**Tuning the mean nearest-neighbour distance of Sb2S3 (Pnma) by biaxial strain in the (001) plane**

For Sb2S3 (Pnma), the biaxial strain in the (001) plane is varied until the mean nearest-neighbour distance comes within 0.0005 Å of 2.5713 Å, with each setting calculated in the unnamed plane-wave code at the rVV10 level. Calculations can be performed only at 0, +1.5, +3 and +4.5 %.

At 0 %, a value of 2.5637 Å is obtained in the first run.

So far the result is too low. It is known that stretching a crystal usually moves its atoms apart. The search is therefore moved to +1.5 %, and 2.5680 Å is obtained.

A linear estimate places the target at about +2.7 %. Since +3 % is the nearest setting available, the next run is made there, with a result of 2.5716 Å.

The target is thereby met within the tolerance, so no further runs are made.